The biaxial strain in the (100) plane at which the maximum zone-centre phonon frequency without LO shift of Al2NiCu (P4/mmm) attains 361.49 cm⁻¹, to within 0.90 cm⁻¹, is to be determined. For this purpose, calculations are carried out with PBEsol using the unnamed plane-wave code. The settings open to calculation are restricted to -1, -0.5, 0, +0.5 and +1 %.

A first calculation is made at 0 %, giving 356.76 cm⁻¹. This falls short of the target, but one run alone does not reveal how the value responds to the setting. A second run at -0.5 % gives 361.20 cm⁻¹. This value lies within the tolerance of the target, so the search is concluded after two runs.